Target band gap: 1.6 eV, within 0.1 eV. Candidates: 10 crystals of two elements. Calculated one by one, HSE06, the unnamed code. Crystal structures: relaxed with PBE first. The values here were calculated on those.

Known mean atomic mass for each candidate:

```
candidate         mean atomic mass (u)
WSi2 (P6_422)                       80
MgSe (rock salt)                    52
LaF3 (Fm-3m)                        49
Rb2As3 (Fmmm)                       79
FeF2 (rutile)                       31
Si5Ge (Amm2)                        36
SnO2 (C222_1)                       50
GeI2 (rutile)                      109
RuS2 (Pa-3)                         55
MgTe (rock salt)                    76
```

We pick using a trend seen before in crystals of two elements. Those with a higher mean atomic mass mostly have a smaller band gap. The trend is not assumed beyond crystals of two elements. Run 1 is WSi2. Its band gap comes out at 0.4 eV. Under target, so lower mean atomic mass next. Candidate Rb2As3, mean atomic mass 79 u. Result: 0.9 eV. Too low a result points to a lower mean atomic mass, and MgTe, at 76 u, is calculated next, yielding 1.0 eV. This is below the target, so a crystal with a lower mean atomic mass is next: MgSe, with 52 u. It gives 2.6 eV. Over target, so higher mean atomic mass next. Candidate RuS2, mean atomic mass 55 u. Result: 1.6 eV. This is the crystal we were looking for. The search ends.